This search goes through 14 crystals that contain titanium, one at a time, until one shows a mean nearest-neighbour distance of 1.9764 Å within 0.0300 Å. Method: PBEsol in Quantum ESPRESSO. For guidance, the known mean atomic mass of all candidates:

```
candidate          mean atomic mass (u)
TiP2 (P6/mmm)                      36.6
TiNbAl2 (Heusler)                  48.7
Ti3CN2 (P-3m1)                     30.6
TiAl2Pt (Pmn2_1)                   74.2
BaCaTi2O6 (Amm2)                   36.9
TiFeO3 (Pnma)                      30.3
ZrTi2MoN4 (R3m)                    42.4
TiSi5C6 (P3m1)                     21.7
Ti5Si3Ge2 (P2/m)                   46.9
TiNbNi4 (F-43m)                    62.6
TiWC2 (P-6m2)                      63.9
Zr2TiSi3O12 (P2)                   28.1
TiPbSe3 (P4mm)                     98.4
TiMoSi2 (P2_1/m)                   50.0
```

In crystals that contain titanium, mean atomic mass is a useful guide, since earlier results mostly pair a higher mean atomic mass with a larger mean nearest-neighbour distance.

The first candidate is Ti3CN2. Its mean nearest-neighbour distance comes out as 2.1086 Å. Since the value is too high, TiSi5C6 is tried next for its lower mean atomic mass of 21.7 u. It gives 1.8957 Å. A straight line through the last two results puts the target at a mean atomic mass of about 25.1 u. Of those left, Zr2TiSi3O12 comes nearest (28.1 u) and gives 1.6905 Å. For Zr2TiSi3O12 the value moved away from the target, against the rule of thumb. The mean atomic mass alone does not decide, and the search continues. Since the value is too low, TiFeO3 is tried next for its higher mean atomic mass of 30.3 u. It gives 1.9676 Å. The search ends here, with this crystal as the answer.